For SrF2 (fluorite), the minimum direct gap depends on the thickness of a film with (111) faces. The aim is to find the setting that gives 6.943 eV within a tolerance of 0.008 eV, and PBEsol+D3(BJ) calculations in SIESTA 5.4.2 are used for this. The settings at which a calculation may be performed are restricted to 6.7, 10, 13.3 and 16.6 Å.

The first run, at 16.6 Å, gives 6.920 eV.

The value from the first run, made at a limiting setting, is too low. The search is thus confined to one side, and 13.3 Å is tried next, giving 6.947 eV.

The result agrees with the target within the tolerance, so the search is stopped after two runs.